# Finding a target density of states near the Fermi level among crystals of space group Pmn2_1

We are looking among 8 crystals of space group Pmn2_1 for one with a density of states near the Fermi level of 0.341 states/eV per atom, give or take 0.006 states/eV per atom. Candidates are calculated one by one with HSE06 in the unnamed code. The geometries were taken as relaxed with r2SCAN, a different method from the one used for these results. We already have the mean atomic mass for all candidates, as shown in the table.

```
candidate  mean atomic mass (u)
NiPtSi2                      77
PtSnSb                      145
CoNiSi2                      43
CuSnSb                      101
NiPdSi2                      55
NiSnSb                      100
TiNiSi2                      41
AuSnSb                      146
```

Within crystals of space group Pmn2_1, the density of states near the Fermi level is mostly higher when the mean atomic mass is higher, based on earlier results. We lean on that here.

First up is NiPtSi2, with a density of states near the Fermi level of 0.201 states/eV per atom. Below target, so on to AuSnSb, where the mean atomic mass is higher (146 u). It gives 0.343 states/eV per atom. This crystal fits the requirement, which wraps up the search after two runs.